Solution: choosing the biaxial strain in the (001) plane that gives ZrHfO4 (Pmmn) its wanted density

Question: which biaxial strain in the (001) plane gives ZrHfO4 (Pmmn) a density of 7.91 g/cm³, within 0.02 g/cm³? It is answered by runs with PBE in VASP. Runs can be done only at -1.6, -0.8, 0, +0.8 and +1.6 %.

The first run, at 0 %, gives 8.11 g/cm³. Here the value is too high. It is known that stretching a crystal usually lowers its density, so +0.8 % is chosen next. The run gives 8.01 g/cm³. Next comes +1.6 %, the available setting nearest to +1.60 %, where a straight line through the last two runs reaches the target. It gives 7.91 g/cm³. The search therefore ends here, after three runs, with a result close enough to 7.91 g/cm³.